Calculations with PBEsol in VASP are used to find the pressure that brings the minimum direct gap of SnSiO4 (P2_1) to 2.662 eV, within 0.010 eV. Calculations can be done at 0, 2.5, 5 and 7.5 GPa and at no other setting.

Starting at 5 GPa, the result is 2.782 eV.

Too high as it stands, the result leaves the direction open, so a second run is made at 7.5 GPa, giving 2.863 eV.

The direction of the last step was wrong. A run on the other side, at 2.5 GPa, gives 2.661 eV.

This is within the tolerance, and the search ends.